The question is at which biaxial strain in the (001) plane the Fermi velocity of Ca3In (Fm-3m) reaches 4.228 ×10⁵ m/s, within 0.009 ×10⁵ m/s. Calculations with SCAN in VASP 6.6.1 answer it. The geometry of each crystal was relaxed beforehand, using r2SCAN. The calculations cover only the settings -2, -1, 0, +1 and +2 %.

Starting at +1 %, the value is 4.298 ×10⁵ m/s. This lies above the target. To find the direction, a second run is made at −1 %. The result is 4.226 ×10⁵ m/s. The result is close enough to the target. The search took two runs.